**Finding the right pressure for a chosen mean nearest-neighbour distance in SnSe2 (CdI2 type)**

The question here is which pressure brings the mean nearest-neighbour distance of SnSe2 (CdI2 type) to 2.696 Å, within 0.002 Å. We answer it with PBE+D3(BJ) calculations in VASP. Results can be obtained for 0, 2, 4, 6 and 8 GPa and nothing in between.

We start at 0 GPa and get 2.731 Å. The value so far is too high. Since pressure usually brings the atoms closer together, the next setting to try is 2 GPa, which gives 2.717 Å.

That step went the right way but not far enough, so the next run is at 4 GPa, further on. It gives 2.703 Å. That was a step the right way, but not a big enough one. At 6 GPa, further along, the result is 2.697 Å. This is close enough to the target of 2.696 Å, and the search stops.